### Search for the biaxial strain in the (010) plane at which MnZnTe2 (Cm) reaches a set mean nearest-neighbour distance

At which biaxial strain in the (010) plane does the mean nearest-neighbour distance of MnZnTe2 (Cm) come to 2.7251 Å, within 0.0010 Å? I settle this with MACE-MPA-0 calculations in MACE 0.3.16. The set of settings I can compute is fixed to -0.75, 0, +0.75 and +1.5 %, and no other setting can be checked.

At 0 %, the first calculation yields 2.7165 Å. The result so far is too low. Since stretching a crystal usually moves its atoms apart, I move to +0.75 %, which gives 2.7250 Å. The result lies within the tolerance. I end the search after two runs.